The pressure that gives BaO2 (I4/mmm) a chosen change in volume per atom

At which pressure does the change in volume per atom of BaO2 (I4/mmm) reach −9.3 %? A deviation of 0.3 % is allowed. The runs use PBEsol in VASP 6.6.1. The settings at which a calculation may be performed are restricted to 2.5, 5, 7.5 and 10 GPa.

The first run is at 7.5 GPa. It gives −7.5 %.
The value is too high. With one run, the direction is open. A second run at 2.5 GPa yields −2.9 %.
A straight line through the last two runs reaches the target at about 9.5 GPa. The nearest available setting is 10 GPa. It gives −9.4 %.
This is within the tolerance. The search ends here.

The table shows each run in turn. The first row is the first run made.

| pressure (GPa) | change in volume (%) |
|---|---|
| 7.5 | −7.5 |
| 2.5 | −2.9 |
| 10 | −9.4 |